**Density of ReMoSe2S2 (P3m1) as a function of pressure**

At which pressure does the density of ReMoSe2S2 (P3m1) reach 8.09 g/cm³, within 0.03 g/cm³? PBE+D3(BJ) calculations in GPAW are used to find out. Runs are restricted to 0, 1.5, 3 and 4.5 GPa, with no intermediate settings possible.

We start at 0 GPa and obtain 7.73 g/cm³.

The current value is too low. It is known that pressure raises the density. Accordingly, 3 GPa comes next and yields 8.09 g/cm³. With the result this close to 8.09 g/cm³, within the tolerance, no further runs are needed. The search took two runs.